Finding the biaxial strain in the (001) plane that gives BaHgPb (C2/m) the wanted mean nearest-neighbour distance

At which biaxial strain in the (001) plane does the mean nearest-neighbour distance of BaHgPb (C2/m) reach 3.215 Å, within 0.001 Å? To answer this I ran calculations with r2SCAN in VASP 6.6.1. Runs are possible only at the following settings: 0, +1.5, +3 and +4.5 %.

The starting point was +4.5 %, where the result was 3.229 Å. With the result too high, I relied on the fact that stretching a crystal usually moves its atoms apart. That points towards +1.5 %, which gave 3.215 Å. As this is within the tolerance, no further runs were needed. The search took two runs in total.